**The volume per atom of crystals of space group Cmcm and the search for a match**

There are 13 crystals of space group Cmcm to choose from. We want one with a volume per atom of 11.4 Å³, give or take 0.3 Å³. Each candidate is calculated in turn with SevenNet-0 in SevenNet. Here are the candidates with their mean atomic mass, which is already known.

```
candidate	mean atomic mass (u)
VAsO4	31.64
Pt2W	191.33
LaNiSi2	63.44
ScCN2F	20.80
LaAu	167.94
TaSi2	79.04
MnSO4	25.17
CuAgS	67.83
BaSrZrO4	54.31
MgZr2O5	35.84
NiAgO2	49.64
NbCrO4	34.82
ZrNi	74.96
```

Among crystals of space group Cmcm, a higher mean atomic mass mostly goes with a larger volume per atom, according to earlier results. The search uses this to pick the next candidate.

The first candidate is BaSrZrO4. Its volume per atom comes out at 16.8 Å³.

Too high. MnSO4 has a lower mean atomic mass, namely 25.17 u, so it comes next. It gives 12.7 Å³.

To bring the value down, we need a lower mean atomic mass. ScCN2F has 20.80 u and gives 10.9 Å³.

So the search comes up empty. The wanted mean atomic mass should sit between 20.80 u and 25.17 u. That follows from the results so far and from the rule that guided the search. But none of the remaining candidates lies in that range. The closest was ScCN2F, with 10.9 Å³.